Finding the strain along [1-100] under uniaxial stress at which CoCu5Sn6 (P-3m1) reaches a wanted uniaxial stress

We look for the strain along [1-100] under uniaxial stress at which CoCu5Sn6 (P-3m1) has a uniaxial stress of 0.6 GPa (to within 0.1 GPa), using PET-OMat-S in UPET. Runs can be performed at -2, -1, +1 and +2 %, but not at any intermediate setting.

Starting at -1 %, we obtain -0.7 GPa. So far the value is too low. We know that more stretching needs more tensile stress, so the search continues with +2 % and obtains 1.1 GPa. Fitting a straight line to the last two runs gives about +1.2 %. Running at +1 %, the nearest setting, yields 0.6 GPa. The result falls within the tolerance, and no further runs are needed.